**Setting the density of Ti (hcp) by varying the biaxial strain in the (0001) plane**

The target is a density of 4.789 g/cm³ for Ti (hcp), with a tolerance of 0.007 g/cm³. The setting to be varied is the biaxial strain in the (0001) plane. All runs use vdW-DF-C09 in SIESTA. The choice of setting is limited. A run can be made at -2.4, -1.6, -0.8 and 0 % only.

At 0 %, the starting point, the value is 4.744 g/cm³.

The current value is too low. We recall that stretching a crystal usually lowers its density. This points to -1.6 % as the next setting, and the calculation gives 4.836 g/cm³.

A straight line through the last two runs reaches the target at about -0.78 %. The nearest available setting is -0.8 %. It gives 4.789 g/cm³.

That value falls within the tolerance, and the search stops here.

The table below lists all runs described above, in the order in which they were made.

```
strain (%)	density (g/cm³)
0	4.744
-1.6	4.836
-0.8	4.789
```